I want to find the biaxial strain in the (001) plane at which Al4As3P (Pmm2) has a volume per atom of 22.904 Å³, within 0.010 Å³. For this, I run CHGNet 0.3.0 calculations in the chgnet package. The set of settings I can compute is fixed to 0, +1, +2 and +3 %, and no other setting can be checked.

Run 1 is at 0 %. It gives 22.711 Å³.

The result so far is too low. Since stretching a crystal usually gives it more volume, I move to +2 %, which gives 22.901 Å³. With this the target is met, and I close the search after two runs.